# Finding the pressure that gives PtRuS4 (Cmmm) a set mean nearest-neighbour distance

We want the pressure at which the mean nearest-neighbour distance of PtRuS4 (Cmmm) reaches 2.2959 Å, within 0.0030 Å. PET-OMat-S calculations in UPET 0.3.1 answer this. We can run the calculation only at 0, 3, 6 and 9 GPa.

We start at 0 GPa. The result is 2.3479 Å.
Here pressure usually brings the atoms closer together. Our result is too high, so 3 GPa is the sensible next step. It yields 2.3284 Å.
The last two runs give a linear estimate of about 8.0 GPa. We choose 9 GPa, the closest setting, and find 2.2947 Å.
That is close enough to 2.2959 Å, and we stop here after three runs.